# Biaxial strain in its plane as a control parameter for the film height of HfVS4 (single layer)

At which biaxial strain in its plane does HfVS4 (single layer) reach a film height of 2.93 Å, within 0.01 Å? We determine this by PBEsol calculations with GPAW. No settings other than 0, +1, +2 and +4 % can be used for a run.

Run 1 is made at 0 %. Result: 2.97 Å. The first run used a setting at one end of the available range, and its result came out too high. Only settings on one side are left to try, so the next run uses +1 %. It gives 2.94 Å. This lies within the tolerance around the target of 2.93 Å, so the search ends after two runs.